## Selection of crystals that contain nitrogen by minimum direct gap

The search looked for a minimum direct gap of 8.3 eV, within 0.2 eV, among 10 crystals that contain nitrogen. Each candidate was calculated in turn in VASP 6.6.1 at the PBE+D4 level.

Earlier calculations had given the volume per atom for each candidate, listed in the table below.

```
candidate  structure  volume per atom (Å³)
Ga3InN4         P3m1                 12.43
Ba2ZnN2       I4/mmm                 22.21
BN          wurtzite                  5.89
Si3N4          Fd-3m                  8.27
AlBN2           P3m1                  8.25
AlGa2N3         P3m1                 11.07
GaInN2         P-4m2                 13.43
AlBN2          P-3m1                 12.01
Al5InN6        P-3m1                  8.94
AlIn2N3       Cmc2_1                 13.69
```

Among crystals that contain nitrogen, a larger volume per atom had mostly gone with a smaller minimum direct gap in earlier results. The choice was guided by this.

First, Al5InN6 was taken, giving a minimum direct gap of 3.3 eV. To raise the value, BN was calculated next, its volume per atom being 5.89 Å³ and thus smaller. The result was 8.3 eV. With this result the crystal sought was found, and no further candidates were calculated.